To find the share of I replaced by Cl at which BaIF (P4/nmm) has a band gap of 3.78 eV (within 0.07 eV), calculations were run with PBEsol using GPAW 26.7.0. The settings covered by the runs are 0, 25, 50, 75 and 100 %. No other settings can be checked with this data.

The first run, at 50 %, gives 4.37 eV. Since the value is too high and the direction is not yet known, a second run is made at 75 %. The result is 4.60 eV. That moved away from the target. The search therefore turns to 25 %, on the other side, which gives 4.05 eV. A straight line through the last two runs reaches the target at about 0 %. The nearest available setting is 0 %, which gives 3.78 eV. That lies close enough to the target of 3.78 eV, so no further runs are needed.

The table below lists all of the runs described above, in the order in which they were made.

| share replaced (%) | band gap (eV) |
|---|---|
| 50 | 4.37 |
| 75 | 4.60 |
| 25 | 4.05 |
| 0 | 3.78 |